At which pressure does Ti2O (CdI2 type) have a lattice parameter a of 2.954 Å? A deviation of up to 0.002 Å is accepted. The search uses LAK calculations run in VASP 6.6.1. The set of accessible settings is limited to 0, 2, 4 and 6 GPa.

The search starts at 0 GPa. The result is 2.976 Å.

The last result was too high. It follows from physics that pressure usually shortens the lattice parameters. The search accordingly proceeds to 2 GPa. The run gives 2.966 Å.

Drawing a straight line through the last two runs puts the target at about 4.4 GPa. The run is made at 4 GPa, as close as possible. It gives 2.955 Å.

The tolerance is met. The search concludes with three runs in total.